The transverse speed of sound we want: a search through crystals of space group Cm

Which of 13 crystals of space group Cm has a transverse speed of sound of 3.2 km/s, to within 0.1 km/s? I answer it with PET-OMat-S+D3(BJ) in UPET, one candidate after another. The mean atomic mass is known for all candidates, as listed below.

| candidate | mean atomic mass (u) |
|---|---|
| Mg5PbTe2Se4 | 75.0 |
| RbKSe3 | 72.3 |
| Cd3PbSe4 | 107.5 |
| Al2Ga5InSb8 | 93.2 |
| AlGa3In2N6 | 45.8 |
| Y2VAlO7 | 33.4 |
| ZnAlCuSe3 | 65.5 |
| In5As4P | 90.5 |
| Al3In3Bi3AsP2 | 99.1 |
| Al2In3SbP4 | 64.4 |
| Al2GaIn2N5 | 42.3 |
| AlGa3InAsP4 | 55.0 |
| Al4GaInSb2As4 | 69.6 |

Earlier results for crystals of space group Cm show that those with a higher mean atomic mass mostly have a lower transverse speed of sound, and I use that to guide the choice. I start with Al4GaInSb2As4, which gives 2.7 km/s. Too low, so I move to a lower mean atomic mass. Al2In3SbP4 has 64.4 u and comes out at 2.7 km/s. The result falls short, so a crystal with a lower mean atomic mass comes next. For AlGa3InAsP4 (55.0 u) I get 3.2 km/s. That is within the tolerance, so this is the crystal the search was for.